## Finding the biaxial strain in the (001) plane that gives TaNb2C3 (Immm) a chosen volume per atom

The question: at which biaxial strain in the (001) plane does the volume per atom of TaNb2C3 (Immm) reach 11.633 Å³, within 0.030 Å³? Calculations with PW91 in SIESTA 5.4.2 answer it. Only the settings -2, -1, 0, +1 and +2 % are open to us.

First run: at 0 %, the result is 11.300 Å³. At this point the value is too low. A known fact helps here: stretching a crystal usually gives it more volume. It points the search toward +1 %. The value for +1 % is 11.455 Å³. A straight line through the last two runs reaches the target at about +2.1 %. The nearest available setting is +2 %. It gives 11.617 Å³. That result is close enough to the target of 11.633 Å³. The search stops here.